We look for a crystal among 10 films that contain calcium with a surface energy of 0.904 J/m². A deviation of up to 0.010 J/m² is accepted. Each candidate is calculated separately with VASP 6.6.1 at the r2SCAN level.

Earlier calculations cover the mean nearest-neighbour distance of each candidate. The values are collected in this table.

| candidate | crystal structure | film | mean nearest-neighbour distance (Å) |
|---|---|---|---|
| Ca2PI(11-20) | R-3m | 12.9 Å | 2.909 |
| CaBe2As2(11-20) | P-3m1 | 7.7 Å | 2.368 |
| Ca4Bi2O(100) | I4/mmm | 4.7 Å | 2.664 |
| Ca2TeSe(11-20) | R3m | 4.7 Å | 2.798 |
| Ca3SeS2(11-20) | P-6m2 | 6.0 Å | 2.721 |
| CaC2(010) | C2/c | 8.2 Å | 1.671 |
| CaLi2SiO4(100) | I-42m | 10.1 Å | 1.789 |
| CaLiN(010) | Pnma | 3.6 Å | 2.029 |
| Ca2AuN(110) | Cmcm | 3.4 Å | 2.332 |
| Ca2GeSn(010) | Amm2 | 4.6 Å | 2.891 |

In earlier results for films that contain calcium, candidates whose mean nearest-neighbour distance is larger mostly have a surface energy that is lower. We rely on this when choosing.

1. Candidate 1 is Ca2TeSe(11-20). It gives 0.402 J/m².
2. This is too low. So we pick a crystal with a smaller mean nearest-neighbour distance: CaC2(010), at 1.671 Å. It gives 0.947 J/m².
3. The last two results suggest, by a straight line, a mean nearest-neighbour distance of about 1.760 Å. Among those left, CaLi2SiO4(100) is nearest with 1.789 Å. It yields 1.163 J/m².
4. The result for CaLi2SiO4(100) moved away from the target, against the rule of thumb. So the mean nearest-neighbour distance is not all that matters. Since the value is too high, we look for a larger mean nearest-neighbour distance. CaBe2As2(11-20) has 2.368 Å. It gives 0.705 J/m².
5. A straight line through the last two points hits the target near a mean nearest-neighbour distance of 2.116 Å. The best remaining match is CaLiN(010), at 2.029 Å. Its result is 0.897 J/m².

This crystal matches the target within the tolerance. The search is done.